The aim is the biaxial strain in the (100) plane at which TiSnS4 (Imma) has a density of 3.59 g/cm³, within 0.01 g/cm³. Runs with PBE in VASP 6.6.1 are used to find it. Runs are available only at -0.75, 0, +0.75 and +1.5 %.

At −0.75 %, the first result is 3.68 g/cm³. It is known that stretching a crystal usually lowers its density. The value so far being too high, 0 % was chosen next and gave 3.63 g/cm³.

A linear estimate from the last two results puts the target near +0.60 %. The closest setting is +0.75 %, which gives 3.59 g/cm³. The value is close enough to the target, so no further run is needed. The search took three runs.